Among 13 crystals that contain silicon, one with a volume per atom of 21.96 Å³ within 0.50 Å³ is sought. Candidates are calculated one after the other with SevenNet-l3i5 using SevenNet. For all candidates, the mean atomic mass is known in advance and is given below.

```
candidate       structure  mean atomic mass (u)
HfSiO4           I4_1/amd                 45.10
SiGeSnN4       I2_12_12_1                 39.35
Si3C7                 R3m                 16.83
HfTi4Ta5Si6          Amm2                 90.20
SiC3                  R3m                 16.03
GaCu2Ag4Si           R-3m                 82.05
Hf2TiSiO8            Imm2                 46.74
Mg4SiGe            P4/mmm                 32.99
SiO2               P3_121                 20.03
SiGe             wurtzite                 50.36
VSiC2              P6_3mc                 25.76
ZrHfSi2O8            P422                 37.82
Ba2Si        antifluorite                100.92
```

In selecting candidates, use is made of the observation, based on earlier results for crystals that contain silicon, that a higher mean atomic mass is mostly associated with a larger volume per atom.

1. The search begins with Ba2Si, for which the calculation gives 43.88 Å³.
2. To lower the result, a candidate with a lower mean atomic mass is selected, namely ZrHfSi2O8 (37.82 u). It yields 9.96 Å³.
3. Drawing a straight line through the two most recent results, the target corresponds to a mean atomic mass of roughly 60.14 u. Among the candidates left, SiGe, with 50.36 u, lies closest, and its calculation gives 21.92 Å³.

SiGe meets the target with 21.92 Å³, after three runs.